# Tuning the effective electron mass of GaIn3P4 (P-43m) through the share of In replaced by Al

To find the share of In replaced by Al that brings the effective electron mass of GaIn3P4 (P-43m) to 0.41 mₑ within 0.02 mₑ, a series of PBEsol calculations was run in VASP 6.6.1. Calculations are, however, available only at 0, 33.3, 66.7 and 100 %, so the answer must be drawn from these settings alone.

The calculation at 33.3 % returns 0.19 mₑ. As the value is below the target and the direction is not yet known, a second point is taken at 66.7 %, giving 0.20 mₑ. The change was in the right sense but too small, and 100 %, beyond the last setting, is tried next. This yields 0.40 mₑ. The target of 0.41 mₑ is thereby met to within the tolerance, and the search stops here.